Among 10 crystals of space group R-3m that contain fluorine we look for a crystal whose band gap is 8.894 eV to within 0.100 eV. Each candidate is calculated separately with HSE06@PBE, using GPAW. Before these calculations, the structures had been relaxed with a different method, PBEsol.

Known mean atomic masses of the candidates:

```
candidate  mean atomic mass (u)
SnPbF4                     67.0
NaIF2                      47.0
SrMgF4                     31.3
YOF                        41.3
CaPbF4                     53.9
NaClF2                     24.1
KAsF6                      28.5
KHF2                       19.5
BaCdCl2F2                  59.8
BaHgCl2F2                  74.5
```

For crystals of space group R-3m that contain fluorine, earlier results suggest that a higher mean atomic mass usually comes with a smaller band gap, so the choice follows that trend.

First, NaIF2 is calculated, with a band gap of 3.869 eV.

The last value is too low. Choosing a lower mean atomic mass leads to KHF2, with a mean atomic mass of 19.5 u, which gives 8.844 eV.

This matches the target of 8.894 eV within the tolerance. The crystal sought has been found.